### Finding the biaxial strain in the (001) plane that gives TaNbSe8 (P422) a target mean nearest-neighbour distance

The target is a mean nearest-neighbour distance of 2.5852 Å for TaNbSe8 (P422), within 0.0020 Å. We calculate with PBEsol in VASP 6.6.1 to locate the biaxial strain in the (001) plane that gives it. Runs are available at 0, +0.8, +1.6 and +2.4 % and at no other setting.

The first run, at 0 %, gives 2.5608 Å. With the value too low, the study turns to the side that the physics favours, because stretching a crystal usually moves its atoms apart. It runs +0.8 % and obtains 2.5728 Å. A straight line through the last two runs reaches the target at about +1.63 %. The nearest available setting, +1.6 %, gives 2.5854 Å. This falls inside the tolerance, and no further run is needed.